Searching crystals that contain lead for a chosen mean nearest-neighbour distance

The task: find, among 14 crystals that contain lead, a crystal whose mean nearest-neighbour distance is 2.0820 Å, within 0.0500 Å. Each candidate gets its own PBE calculation in VASP.

Our starting point is the mean atomic mass of each candidate, listed below.

| candidate | structure | mean atomic mass (u) |
|---|---|---|
| ZrAl2PbO6 | P-3m1 | 45 |
| ZrRuPb2O6 | C2/m | 70 |
| YPb3 | Cu3Au type | 178 |
| Ag2Pb3 | P-3m1 | 167 |
| Cu2PbPN | P4/mmm | 76 |
| SnPb5Se6 | P2/m | 136 |
| Sr2TiPbO6 | Amm2 | 53 |
| Pb2TeSe | Imma | 155 |
| ZrSnPb2O6 | P4mm | 72 |
| TiSnPb2O6 | Amm2 | 68 |
| Ba2SrPbO | P4/mmm | 117 |
| Ti2SnPb3O9 | Cm | 65 |
| CaAl4PbSe8 | P422 | 70 |
| FeRuPb2O6 | Fm-3m | 67 |

Among crystals that contain lead, a higher mean atomic mass mostly goes with a larger mean nearest-neighbour distance, according to earlier results. This guides our next pick.

Our first choice, ZrAl2PbO6, yields 1.9454 Å. Since the value lies below the target, we move to a higher mean atomic mass and take Sr2TiPbO6, at 53 u. It yields 2.0751 Å. This is the crystal we are looking for, so the search stops here.